## Finding a crystal with a given formation energy among crystals that contain gallium

We have 14 crystals that contain gallium. We want one with a formation energy of −2.22 eV/atom, give or take 0.08 eV/atom. Each candidate is calculated separately with HSE06 in VASP. The mean atomic mass does not need to be calculated. The table below gives it for every candidate.

```
candidate,structure,mean atomic mass (u)
Ta3NbGa4O16,C2,48.8
MgGa2O4,spinel,32.5
Ga2TeSe2,I4_1md,85.0
Al2Ga2Sb3P,Cmm2,73.7
GaAgHg2Te4,I-4,136.1
Ga3In2As5,Imm2,81.3
AgGaS2,P3m1,60.4
Al3Ga5P4N4,P1,38.1
Ga3Sb2As5,Imm2,82.7
ScGaN2,P4/nmm,35.7
ScAlGa4In2As8,Pm,73.7
Ga4SbAs3,Cmc2_1,78.2
Li2AlGaSe4,I-4,53.3
KMg2GaS4,I-42m,35.7
```

We can use earlier results for crystals that contain gallium. In these, a higher mean atomic mass usually comes with a higher formation energy. So the mean atomic mass helps us choose. Let us begin with Ga3In2As5. Its formation energy is −0.41 eV/atom. The value lies above the target. The next candidate should have a lower mean atomic mass. MgGa2O4 has 32.5 u, and it gives −2.27 eV/atom. This is the crystal we were looking for. The search stops here.